The search seeks, among 17 crystals of space group Pnma, one with a maximum atomic spin moment of 1.7 μB to within 0.2 μB, calculating each candidate in turn with PBE+U in VASP 6.6.1.

From earlier calculations, the candidates have the following volumes per atom.

| candidate | volume per atom (Å³) |
|---|---|
| GdAl3Ni | 17.83 |
| KNiSnO4 | 16.01 |
| GdMgAl2 | 22.01 |
| EuCdNi2Cu3 | 15.87 |
| NaTiMnO4 | 11.35 |
| GdNiSn | 20.99 |
| VSO5 | 12.37 |
| CrAgSiO4 | 11.67 |
| Gd3RhSiGe | 23.70 |
| EuIBr | 33.91 |
| BaGdZn | 33.43 |
| EuMgTl | 30.28 |
| Gd2ZnP3 | 20.93 |
| MnTlGeO4 | 14.49 |
| MgFeBO4 | 9.91 |
| Ni2BO3F | 9.87 |
| VMnAgO4 | 13.10 |

Among crystals of space group Pnma, a larger volume per atom has mostly gone with a larger maximum atomic spin moment in earlier results. The choice of candidates follows this rule.

The first calculation, of Gd3RhSiGe, yields 7.0 μB. To lower the result, MgFeBO4, with a smaller volume per atom of 9.91 Å³, is calculated next: 4.3 μB. The value is too high. Ni2BO3F is calculated next, because its volume per atom of 9.87 Å³ is smaller. The result is 1.8 μB. It is thus the crystal sought, found after three runs.